We look for the biaxial strain in the (001) plane that brings the volume per atom of ZrInCuBi (P4/nmm) to 21.730 Å³, to within 0.040 Å³, calculating with MACE-MPA-0 in MACE 0.3.16. Only the settings -2, -1, 0, +1 and +2 % were available for the calculations.

The search begins at 0 %, with a result of 21.560 Å³. The value so far is too low. Since stretching a crystal usually gives it more volume, the next setting should lie on the side that corrects this, so we try +2 %, which gives 21.901 Å³. A linear estimate from the last two runs puts the target near +1.0 %, so we run at +1 %, the closest setting available, and get 21.750 Å³. The result is within the tolerance, so the search is complete after three runs in total.